Among 10 crystals that contain gallium, the aim is one with a shear modulus of 42.66 GPa, give or take 3.00 GPa. The shear modulus is calculated with PET-OMat-S in UPET for one candidate after another. Each candidate's mean nearest-neighbour distance has been calculated before, and the values are listed below.

| candidate | structure | mean nearest-neighbour distance (Å) |
|---|---|---|
| GaNiIrBi | Pmn2_1 | 2.550 |
| Cr4GaSiC2 | P-6m2 | 2.119 |
| Al2GaB2N5 | R3m | 1.706 |
| GaIn2TlSb4 | Pm | 2.796 |
| Al4GaInAs6 | C222 | 2.500 |
| NbVGa2Pb4O12 | I4/mmm | 2.097 |
| Sc2Ga3InN6 | R3 | 2.010 |
| GaIn3P4 | Amm2 | 2.485 |
| Al3Ga3Fe2 | P2/m | 2.374 |
| Al2GaIn3As3P3 | P31m | 2.503 |

A useful pattern holds for crystals that contain gallium in earlier results: a larger mean nearest-neighbour distance mostly comes with a lower shear modulus.

The search starts with Sc2Ga3InN6, which gives 62.50 GPa. Above the target, then. Next in line is Cr4GaSiC2, chosen for its larger mean nearest-neighbour distance of 2.119 Å, and it gives 106.87 GPa. The rule of thumb fails for Cr4GaSiC2, whose result moves away from the target. Something besides mean nearest-neighbour distance matters, so more candidates follow. Since the value is above the target, GaIn2TlSb4 follows, its mean nearest-neighbour distance of 2.796 Å being larger. It returns 17.59 GPa. Going by a straight line through the last two results, the target should sit at a mean nearest-neighbour distance of about 2.606 Å. Next comes GaNiIrBi (2.550 Å), giving 40.89 GPa. That matches the target of 42.66 GPa, so this crystal is the one sought.